Using HSE06@PBE in GPAW, the ionisation energy was calculated for one candidate at a time, to find which of 12 films that contain aluminium reaches 6.078 eV, within 0.100 eV. The geometries used here come from an earlier relaxation with r2SCAN, not with the method that produced the tabulated values.

The band gap of each candidate is known from earlier calculations and listed below.

```
candidate        crystal structure                    film  band gap (eV)
Al2InSb3(11-20)               P3m1                   8.9 Å          1.363
AlBN2(11-20)                   R3m                   8.5 Å          3.842
TaAlO4(001)                   P2/c                   9.8 Å          4.884
Al4GaSb5(010)                 Imm2                  10.9 Å          1.115
AlGa2Sb3(11-20)               P3m1                   4.4 Å          1.704
NbAlO4(001)                   C2/m                  18.5 Å          5.271
AlP(10-10)                wurtzite                   6.7 Å          2.666
Al2Ga2AsP3(010)                 Cm                   9.8 Å          1.643
Al2AsP(110)                 Pmn2_1                   6.8 Å          2.509
AlInSbP(11-20)                 R3m                   8.5 Å          1.708
AlInTl2Se4(100)              I-42m                   4.0 Å          1.671
InAlN2(001)                      –  8 Å, In at the surface          1.052
```

Among films that contain aluminium, a larger band gap has mostly gone with a higher ionisation energy in earlier results, and the search uses this. A first calculation for AlInSbP(11-20) yields an ionisation energy of 5.391 eV. Since the value is too low, the next candidate should have a larger band gap. That is Al2AsP(110), at 2.509 eV, and it yields 6.017 eV. That settles it. This crystal is the one looked for, after two runs in total.